The effective hole mass should be 0.888 mₑ, within 0.020 mₑ. Candidates: 13 crystals that contain aluminium, calculated in turn with r2SCAN in the unnamed plane-wave code. Known band gaps of the candidates, from earlier calculations:

```
candidate           band gap (eV)
ScAl2Ga3As6 (P31m)            1.2
Al2AsP (P2_1/m)               0.6
AlGa4P5 (R3m)                 1.9
AlGa3In2P6 (Cm)               0.8
Al2CuAgTe4 (I-42m)            1.0
Al2AsP (Ima2)                 1.6
AlGa4Sb3AsP (P1)              0.8
Al2GaInBN5 (R3m)              1.5
Al5InP6 (C222)                1.9
Mg3Al2N4 (C2/c)               3.5
Al6Sb3As2P (P31m)             0.8
LaZrAlPbO6 (F-43m)            3.6
Al2Ga2GeSb2Te (C2)            1.0
```

In earlier results for crystals that contain aluminium, band gap and effective hole mass mostly rise together: a larger band gap goes with a larger effective hole mass. The next candidate is chosen on that basis.

The first candidate is ScAl2Ga3As6. Its effective hole mass comes out as 0.290 mₑ.

Below target. Next is LaZrAlPbO6, with a larger band gap of 3.6 eV: 0.879 mₑ.

The result is close enough to 0.888 mₑ, and the search ends with this crystal.